This search covers 10 crystals of the CsCl type and targets a maximum atomic spin moment of 3.80 μB within 0.08 μB. The maximum atomic spin moment is calculated for each candidate in turn, with optB86b-vdW in VASP.

Earlier calculations give the volume per atom of each candidate, listed below.

```
candidate  volume per atom (Å³)
ZnFe                     12.173
MnPd                     14.760
MnPt                     14.859
MnFe                     10.838
MnAl                     12.536
MnZn                     12.982
FePd                     13.769
MnCo                     11.283
FeNi                     11.257
FeCo                     11.150
```

We are guided by a trend from earlier results for crystals of the CsCl type: a larger volume per atom mostly comes with a larger maximum atomic spin moment.

The first result, for FeNi, is 2.69 μB. The value is too low, and FePd, having a larger volume per atom of 13.769 Å³, is therefore examined. It gives 3.03 μB. Since the value falls short, we try MnPt, whose volume per atom is larger at 14.859 Å³. It gives 3.84 μB. MnPt yields 3.84 μB, close enough to 3.80 μB. In all, three runs were needed.